At which biaxial strain in the (0001) plane does the maximum zone-centre phonon frequency without LO shift of AlBN2 (P3m1) reach 1005.64 cm⁻¹, to within 0.50 cm⁻¹? We answer this with PBE calculations in VASP. The set of possible settings is limited to -3.6, -2.4, -1.2 and 0 %.

At 0 %, the first result is 1003.03 cm⁻¹. Starting from an extreme setting gave a value that is too low. That leaves settings on one side only, and the next run, with -2.4 %, gives 1009.02 cm⁻¹. A linear estimate from the last two runs puts the target near -1.0 %. We run at -1.2 %, the closest setting available, and get 1005.36 cm⁻¹. The result lies within the tolerance, and the search is done after three runs.